Question: which biaxial strain in the (001) plane brings the in-plane stress of W3Mo4 (Fmmm) to -1.968 GPa, within 0.400 GPa? Method: CHGNet 0.3.0 in the chgnet package. No setting other than -1.6, -0.8, +0.8 and +1.6 % is open for a run.

First run: 1.926 GPa at +0.8 %. A value that is too high calls for a change of setting. It is known that more stretching needs more tensile stress. This points to -1.6 %. With -1.6 %, the value is -4.419 GPa. The next setting comes from a straight line through the last two runs, which gives about -0.67 %. The nearest available choice is -0.8 %. The run there gives -2.129 GPa. This is within the tolerance of the target. The search ends.

Each run from the text above appears in the following table. Rows follow the order of the runs.

| strain (%) | in-plane stress (GPa) |
|---|---|
| 0.8 | 1.926 |
| -1.6 | -4.419 |
| -0.8 | -2.129 |